Aim: find which of 9 films that contain manganese reaches a net spin moment per atom of 0.95 μB, give or take 0.05 μB. Method r2SCAN+rVV10, program VASP, one crystal at a time. The structures were relaxed beforehand with PBEsol, not with the method used here. From earlier calculations I already have the density of states near the Fermi level of each candidate:

\begin{tabular}{lrrr}
\hline
candidate & crystal structure & film & DOS within 0.2 eV of the Fermi level (states/eV per atom) \\
\hline
MnSi(001) & P2\_13 & 8.9 Å & 0.6 \\
LaMnSi2(001) & Cmcm & 4.0 Å & 0.4 \\
MnFe2Co2(001) & Immm & 12.3 Å & 0.8 \\
MnFeCoNi(110) & Pmm2 & 4.0 Å & 0.7 \\
MnNi2Sb(110) & Heusler & 4.2 Å & 0.6 \\
MnFeNi(110) & I4mm & 3.4 Å & 0.6 \\
MnNi2Sn(110) & Heusler & 6.3 Å & 0.5 \\
MnCo2Sb(110) & Heusler & 6.3 Å & 0.6 \\
MnAlFe2(110) & Heusler & 6.0 Å & 0.7 \\
\hline
\end{tabular}

My choice follows earlier results for films that contain manganese, in which a higher density of states near the Fermi level mostly came with a larger net spin moment per atom.

The first crystal I calculate is MnSi(001), with a net spin moment per atom of 1.05 μB. The result is too high. Next is MnNi2Sn(110), with a density of states near the Fermi level of 0.5 states/eV per atom, which is lower. It gives 1.19 μB. For MnNi2Sn(110) the value went the wrong way despite its density of states near the Fermi level, so the rule of thumb does not hold every time. The search continues. Since the value is too high, I pick LaMnSi2(001), whose density of states near the Fermi level is lower at 0.4 states/eV per atom. Result: 0.96 μB. It matches 0.95 μB within the tolerance, so this is the crystal I wanted.